Runs with PBE in Quantum ESPRESSO 7.5 were used to locate the biaxial strain in the (010) plane at which the Fermi velocity of Nb2CN (Imm2) equals 3.50 ×10⁵ m/s to within 0.01 ×10⁵ m/s. Only -1.5, 0, +1.5 and +3 % are available as settings for the runs.

The first run is at 0 % and gives 3.39 ×10⁵ m/s. This falls short of the target. A second run at +1.5 % is needed to see which way to move, and it gives 3.32 ×10⁵ m/s.

A straight line through the last two runs reaches the target at about −2.4 %. The nearest available setting is −1.5 %, which gives 3.49 ×10⁵ m/s. That meets the target within the tolerance, and the search ends there.